A worked example: biaxial strain in the (001) plane and the in-plane stress of Si3CO8 (C2)

Our question: at what biaxial strain in the (001) plane does the in-plane stress of Si3CO8 (C2) reach -0.9 GPa, within 0.2 GPa? We answer it with MACE-MPA-0 calculations in MACE. Runs are possible at -1.5, -0.75, +0.75 and +1.5 %, and at no other setting.

We begin with a run at +1.5 %. It returns 1.5 GPa. Physics tells us that more stretching needs more tensile stress. The value is too high, so we step to +0.75 %. The result is 0.8 GPa. A linear estimate gives about -1.07 %. We pick -0.75 %, the closest available setting. The run gives -0.8 GPa. This is close enough to the target of -0.9 GPa. We stop here.